Which of 11 crystals of space group Cmmm that contain platinum has a maximum atomic spin moment of 3.445 μB? A deviation of up to 0.100 μB is accepted. The maximum atomic spin moment is computed with PBEsol in VASP 6.6.1, for one crystal after another.

Earlier calculations provide the starting data. The table lists the mean nearest-neighbour distance for each candidate.

| candidate | mean nearest-neighbour distance (Å) |
|---|---|
| Al4CoPtRh2 | 2.5345 |
| Fe4Co5Pt | 2.3941 |
| Al4CoCu2Pt | 2.5206 |
| Fe2CoNi2Pt3 | 2.5563 |
| MnPt7 | 2.7146 |
| MnFeNiPt | 2.5282 |
| FeNiPt2 | 2.6193 |
| Mn2NiPt | 2.6004 |
| MnCo2Pt5 | 2.6748 |
| Ni3Pt | 2.5405 |
| Fe3Co4Pt | 2.4214 |

The choice of candidates is guided by earlier results for crystals of space group Cmmm that contain platinum. In these, the maximum atomic spin moment is mostly larger when the mean nearest-neighbour distance is larger.

Al4CoPtRh2 is calculated first. It gives 0.250 μB. The value falls short of the target. A crystal with a larger mean nearest-neighbour distance is chosen next: MnCo2Pt5, at 2.6748 Å. It gives 3.493 μB. The sought crystal has been found. No further candidates are checked.